We want to find the strain along [11-20] under uniaxial stress at which AlBPN (P-6m2) has a volume per atom of 14.25 Å³, give or take 0.01 Å³. To find it, we run PBE+D3(BJ) calculations in the unnamed code. The available settings are limited to 0, +1, +2 and +3 %.

At 0 %, the first calculation yields 14.08 Å³. Our current value is too low, and stretching a crystal usually gives it more volume. The search therefore moves to +2 %, which gives 14.25 Å³. The result is close enough to the target, so we are done after two runs.